Using SIESTA 5.4.2 with vdW-DF-cx, candidates from 12 crystals that contain indium are calculated one by one until the formation energy matches -0.33 eV/atom within 0.07 eV/atom. The table below lists the mean nearest-neighbour distance of every candidate, taken from earlier calculations.

```
candidate           mean nearest-neighbour distance (Å)
InAuSe2 (R3m)                                      2.80
Y3InN4 (R-3m)                                      2.41
InCuAgIr (Pmmm)                                    2.75
InAg9AuSn (Pm)                                     2.90
Al2In4Sb2AsP3 (Cm)                                 2.54
Sc5In2N7 (C2/m)                                    2.22
Li2InAg (F-43m)                                    2.84
ScInN2 (R3m)                                       2.11
GaIn2Sb3 (Imm2)                                    2.74
Sc2GaInS6 (R3)                                     2.49
In4SbAs2P (R3m)                                    2.65
In5Sn (R32)                                        3.32
```

The choice is guided by earlier results for crystals that contain indium, where a higher formation energy is mostly found together with a larger mean nearest-neighbour distance. As a first candidate, Y3InN4 gives -1.68 eV/atom. The result is too low, so the search moves to a larger mean nearest-neighbour distance. For Li2InAg, with 2.84 Å, the value is -0.28 eV/atom. This crystal matches the target of -0.33 eV/atom within the tolerance, so it is the one we were looking for.